For SnSiO4 (I4_1md), the question is which biaxial strain in the (001) plane gives an effective hole mass of 1.554 mₑ within 0.010 mₑ. Each run is an r2SCAN calculation in GPAW. The entries for this crystal cover -2.4, -1.2, 0, +1.2 and +2.4 % and no other settings.

Starting at 0 %, the run gives 1.428 mₑ. The value is below the target. With one point the direction is unknown, so the next run is at −1.2 %, giving 1.378 mₑ. The last two results, joined by a straight line, point to about +3.0 %. At +2.4 %, the nearest setting, the result is 1.559 mₑ. This satisfies the tolerance. No more settings are tried.